### Films with (010) faces: search for a crystal with the required ionisation energy

The objective was an ionisation energy of 4.658 eV, within 0.090 eV, from one of 15 films with (010) faces. Candidates were calculated one after another in GPAW with PBEsol. The band gap of each candidate was already known from earlier calculations and is listed below.

| candidate | crystal structure | film | band gap (eV) |
|---|---|---|---|
| ZrHfO4(010) | Pmmn | 5.4 Å | 2.490 |
| SnPb2TeSe2(010) | Immm | 13.1 Å | 0.288 |
| CuBiS2(010) | Pnma | 9.7 Å | 0.503 |
| GePbSeS(010) | Pmn2_1 | 11.5 Å | 0.601 |
| Pb3TeSe2(010) | C2/c | 13.2 Å | 0.533 |
| SiGeP2(010) | Cm | 6.9 Å | 0.303 |
| TiO2(010) | Pbca | 4.6 Å | 3.396 |
| Rb4PdPtC4(010) | C2/m | 8.0 Å | 0.784 |
| CsBaI3(010) | Pnma | 10.5 Å | 3.621 |
| GaAgAsBr(010) | Cc | 4.2 Å | 2.143 |
| Li2LuBiS4(010) | C2/m | 5.8 Å | 0.565 |
| Al4As3P(010) | Cm | 9.9 Å | 1.544 |
| KHS(010) | P2_1/m | 4.9 Å | 3.192 |
| GaIn2P3(010) | Imm2 | 6.1 Å | 0.554 |
| Ga2S3(010) | Cc | 12.8 Å | 1.680 |

Earlier results for films with (010) faces showed that those with a larger band gap mostly had a higher ionisation energy. This trend was used to choose the next candidate. Run one was done for KHS(010) and gave 5.021 eV. Too high. The next candidate, ZrHfO4(010), had a smaller band gap (2.490 eV) and gave 4.687 eV. This crystal fulfilled the target, 4.658 eV, and the search ended after two runs.